Selecting from films with (010) faces that contain tin by work function

Problem: which of the 14 films with (010) faces that contain tin has a work function of 4.097 eV, to within 0.060 eV? The work function is calculated with PBEsol in Quantum ESPRESSO, one candidate at a time.

We begin with the mean nearest-neighbour distance of each candidate, known from earlier calculations.

```
candidate        crystal structure    film  mean nearest-neighbour distance (Å)
Ba2Sn(010)                    Pnma   8.3 Å                               3.3777
SrScSi2Sn2(010)               Amm2   8.5 Å                               2.8313
CuAuSn2(010)                  Imm2   5.2 Å                               2.6358
AuPdSn8(010)                  C222  11.6 Å                               2.7700
AuSn4(010)                    Ccce  11.8 Å                               2.8337
Sn3PbO8(010)                  Cmmm   3.4 Å                               2.0381
Cu2SnS3(010)                    Cc  11.4 Å                               2.2757
CuPtSn2(010)                  Pnnm  14.1 Å                               2.6255
CdCu2SnO4(010)                C2/m   4.9 Å                               1.8829
PdSn(010)                     Pnma   7.9 Å                               2.6477
GeSn2Pb3(010)                 Imm2  20.9 Å                               2.7935
Ni2CuSn(010)                  Ama2   9.2 Å                               2.4836
Cu2PdSn(010)                P2_1/m   6.6 Å                               2.6195
Cu2AuSn(010)                  Cmcm   9.6 Å                               2.6449
```

In earlier results for films with (010) faces that contain tin, the mean nearest-neighbour distance and work function mostly move in opposite directions, a larger mean nearest-neighbour distance going with a smaller work function. This shapes the choice.

The calculation for Cu2SnS3(010), taken first, gives 4.996 eV. Since the value exceeds the target, we choose a larger mean nearest-neighbour distance: PdSn(010) (2.6477 Å), which gives 4.438 eV. Linearly, the target corresponds to a mean nearest-neighbour distance of about 2.8750 Å. Among the remaining crystals, AuSn4(010), with 2.8337 Å, is nearest. It gives 4.084 eV. This crystal therefore meets the requirement, which ends the search.